# Screening crystals that contain phosphorus for a target bulk modulus

We search 12 crystals that contain phosphorus for a bulk modulus of 58.7 GPa, allowing a deviation of 6.0 GPa. The calculations, one candidate at a time, use HSE06 in the unnamed plane-wave code. For every candidate the volume per atom is known from earlier calculations, and the table below summarises these values.

| candidate | volume per atom (Å³) |
|---|---|
| ZnGeP2 (P-4m2) | 20.1 |
| ZnSiP2 (P-4m2) | 19.0 |
| Zn3SiGe2P6 (C2) | 19.7 |
| MoP2 (Cmc2_1) | 14.4 |
| Al3CuP2Te2 (P-4m2) | 23.8 |
| Na3P (ReO3 type) | 41.1 |
| Mo3As2P (P-62c) | 15.2 |
| Al5InP6 (C222) | 21.3 |
| PNO (I2_12_12_1) | 12.7 |
| Y2TaP3O (Immm) | 19.7 |
| GaIn3Sb2P2 (R3m) | 28.7 |
| AlB2SbAsP (Cm) | 17.4 |

Since earlier results for crystals that contain phosphorus show that those with a larger volume per atom mostly have a lower bulk modulus, we let the volume per atom guide our choice.

1. Our first choice is Mo3As2P. Its bulk modulus is 224.1 GPa.
2. Since we are above the target, the next candidate should have a larger volume per atom. We choose Na3P, whose volume per atom is 41.1 Å³, and get 14.5 GPa.
3. The result lies below the target. Following the rule of thumb, we pick a crystal whose volume per atom is smaller, namely GaIn3Sb2P2 (28.7 Å³), and obtain 56.9 GPa.

This crystal is therefore the one we were looking for, and the search ends here.